# The volume per atom of PdTe2 (CdI2 type) as a function of strain along [11-20] under uniaxial stress

We look for the strain along [11-20] under uniaxial stress at which the volume per atom of PdTe2 (CdI2 type) reaches 24.43 Å³, within 0.01 Å³, using WC in SIESTA. Only the settings -4.5, -3, -1.5 and 0 % are available for runs.

Starting at 0 %, the calculation yields 24.52 Å³.

It is known that stretching a crystal usually gives it more volume. As the current value is too high, the search moves to -3 % and obtains 24.32 Å³.

Linearly, the last two runs point to about -1.4 %. Running at -1.5 %, the nearest available, yields 24.43 Å³.

That is close enough to the target of 24.43 Å³, and the search stops here.